Suppose we need the minimum optical phonon frequency of AlFeO3 (R32) to be 196.9 cm⁻¹, to within 0.5 cm⁻¹. At which pressure does that happen? Calculations with PET-OMat-S in UPET can tell us. Before you choose, check which settings are available. The calculations exist only for 0, 2, 4 and 6 GPa.

As a first run, we take 0 GPa. This gives 194.1 cm⁻¹. Because we started at an extreme setting and the result was too low, there is only one direction left to go. Next comes 4 GPa, which gives 200.2 cm⁻¹. A straight line through the last two runs reaches the target at about 1.8 GPa. The nearest available setting is 2 GPa, which gives 197.1 cm⁻¹. Here the result matches the target of 196.9 cm⁻¹ within the tolerance, and the search ends.

All of the runs discussed so far are collected in the following table, from first to last.

| pressure (GPa) | min. optical phonon at Γ (cm⁻¹) |
|---|---|
| 0 | 194.1 |
| 4 | 200.2 |
| 2 | 197.1 |